## Screening crystals that contain aluminium for a specified effective electron mass

Out of 9 crystals that contain aluminium, I looked for one with an effective electron mass of 0.198 mₑ, within 0.010 mₑ. Each candidate was calculated in turn using PBEsol+D3 in SIESTA. Before these calculations, the structures were relaxed using a different method, PBE.

Earlier calculations give the band gap for every candidate, as shown in the following table.

| candidate | structure | band gap (eV) |
|---|---|---|
| Al2Ga2P3N | Cm | 0.9 |
| Al5GaN6 | P31m | 3.7 |
| AlIn2As2P | P3m1 | 0.4 |
| Al3Ga2Sb5 | Cm | 0.6 |
| AlB5P5N | P31m | 0.4 |
| AlGa3P4 | Amm2 | 1.4 |
| MgAl4CdO8 | F-43m | 3.4 |
| Al3Ga2As2P3 | R3m | 1.2 |
| AlGa2AsP2 | P3m1 | 1.1 |

Among crystals that contain aluminium, previous results show that the effective electron mass is mostly larger where the band gap is larger, so the choice was guided by the band gap. The search started with Al3Ga2Sb5, giving an effective electron mass of 0.040 mₑ. The value is below the target, so the next candidate has a larger band gap. This is AlGa3P4 (1.4 eV), which gives 0.266 mₑ. A linear estimate based on the last two results suggests a band gap of about 1.2 eV. Of the remaining crystals, Al3Ga2As2P3 (1.2 eV) lies nearest to this, and its result is 0.354 mₑ. Al3Ga2As2P3 gives a result further from the target, which goes against the rule of thumb and shows that the band gap is not all that counts. The search continues below. Since the result is too high, I moved to Al2Ga2P3N, whose band gap is smaller at 0.9 eV, and this gives 0.199 mₑ. This lies close enough to the target of 0.198 mₑ, so the search ended with this crystal after four runs.